**Worked exercise: finding the strain along [100] under uniaxial stress that gives Si2GeO6 (C222) a chosen transverse strain**

Exercise: find the strain along [100] under uniaxial stress for which the transverse strain of Si2GeO6 (C222) equals -0.28 % to within 0.05 %. We use MACE-MPA-0, as implemented in MACE. The calculations are limited to the settings -1.6, -0.8, +0.8 and +1.6 %.

We begin at -0.8 %. The result is 0.27 %. We have a value that is too high. It is known that a crystal that is stretched in one direction usually shrinks across it. That points the search toward +0.8 %. With +0.8 % we obtain -0.27 %. The value matches the target within the tolerance. The search is complete after two runs.